Calculations with r2SCAN, run in VASP, were set up to find the share of Hf replaced by Zr at which the mean nearest-neighbour distance of HfRe2 (P6_3/mmc) reached 2.727 Å, give or take 0.001 Å. Only a fixed set of settings was available for the simulations: 0, 25, 50, 75 and 100 %.

The first run, at 75 %, gave 2.741 Å.

Too high, and with only one point the direction was unknown. A second run at 25 % gave 2.731 Å.

The last two runs, joined by a straight line, pointed to roughly 5 %. At 0 %, the closest setting on offer, the result was 2.727 Å.

The value was within the tolerance of the target, which ended the search after three runs.